Task: among 10 films with (11-20) faces, locate one whose electron affinity lies within 0.040 eV of 4.215 eV. Each candidate gets its own PBE calculation in VASP 6.6.1. Earlier calculations supply the band gap of the candidates. They appear in the following table.

| candidate | crystal structure | film | band gap (eV) |
|---|---|---|---|
| ZnSe(11-20) | wurtzite | 6.1 Å | 2.2 |
| GaAlAs2(11-20) | P3m1 | 10.1 Å | 1.3 |
| AlIn2As2P(11-20) | P3m1 | 6.3 Å | 0.6 |
| MgGaInO4(11-20) | R3m | 5.1 Å | 1.5 |
| ZnO(11-20) | wurtzite | 9.9 Å | 1.2 |
| Al2SbAs(11-20) | R3m | 12.7 Å | 0.7 |
| NaCaLaI6(11-20) | P312 | 7.9 Å | 2.5 |
| GdAgS2(11-20) | R3m | 4.4 Å | 1.0 |
| Ga2PN(11-20) | R3m | 5.3 Å | 0.7 |
| SrPbTe2(11-20) | R-3m | 4.7 Å | 2.2 |

For films with (11-20) faces, earlier results link a larger band gap to a smaller electron affinity in most cases. That guides which candidate comes next.

We start with GaAlAs2(11-20) and get 3.911 eV. Since the value is too low, we try GdAgS2(11-20), which has a smaller band gap (1.0 eV). Result: 3.776 eV. GdAgS2(11-20) breaks the expected trend and moves the value away from the target. We note that the band gap is not everything and continue. We need a higher value and turn to AlIn2As2P(11-20), with a smaller band gap of 0.6 eV. It returns 4.596 eV. That is too high, so we move to a crystal with a larger band gap: Al2SbAs(11-20), at 0.7 eV. It gives 4.197 eV. That matches 4.215 eV, and the search ends with this crystal after four runs.